### Finding the thickness of a film with (110) faces that gives BN (zinc blende) the wanted ionisation energy

In this exercise, the thickness of a film with (110) faces is varied until the ionisation energy of BN (zinc blende) lies within 0.02 eV of 6.48 eV. The ionisation energy is calculated with r2SCAN in VASP. Structures were not relaxed with the method used here but earlier, with PBE. You may choose from 3.8, 6.4, 9 and 11.5 Å, and no other settings are possible.

We start at 9 Å and obtain 6.91 eV.
The value is too high. One run alone does not tell the direction, so we try 6.4 Å next and get 6.81 eV.
That moved in the right direction, though not far enough. Going further, to 3.8 Å, gives 6.48 eV.
Since this is within the tolerance, no further runs are needed. In total the search took three runs.